Suppose we want the band gap of AlInO3 (R3c) to be 2.70 eV, within 0.03 eV. At which share of Al replaced by Ga does this happen? We find out through calculations with r2SCAN, run in the unnamed plane-wave code. It is important to know that the atomic positions and cell shapes came from an earlier relaxation with PBE. Only 0, 25, 50, 75 and 100 % are available as settings for the runs, and any answer must be chosen from among them.

We begin with a first run at 100 %, which gives 2.10 eV. Since the first run sat at the edge of the available settings and its value was too low, all remaining candidates lie on one side. Of these, 75 % comes next, and it gives 2.36 eV. Using a straight line through the last two points, we estimate that the target lies at about 42 %. The run at 50 %, the nearest available setting, yields 2.60 eV. We moved the right way, but the target has not been reached yet. The next run, further on at 25 %, gives 2.77 eV. The search stops at this point because the target 2.70 eV falls between the results of the neighbouring settings 25 % and 50 %, and both lie outside the tolerance. The closer one is 25 %, giving 2.77 eV. Interpolating along a straight line between the two results places the target at about 35 %.

The following table sums up each run discussed so far, starting with the earliest.

| share replaced (%) | band gap (eV) |
|---|---|
| 100 | 2.10 |
| 75 | 2.36 |
| 50 | 2.60 |
| 25 | 2.77 |